The question was at which biaxial strain in the (0001) plane the minimum direct gap of Ga3In3WO12 (R3) would reach 2.165 eV, within 0.010 eV. Calculations with PBE in VASP were used to answer it. Only the settings -2, -1, 0, +1 and +2 % were open to calculation.

The first run, at +1 %, gave 2.033 eV. As the result lay below the target and the direction was not yet known, a second run was made at -1 %. This gave 2.166 eV. It fell within the tolerance, so the search stopped at this point.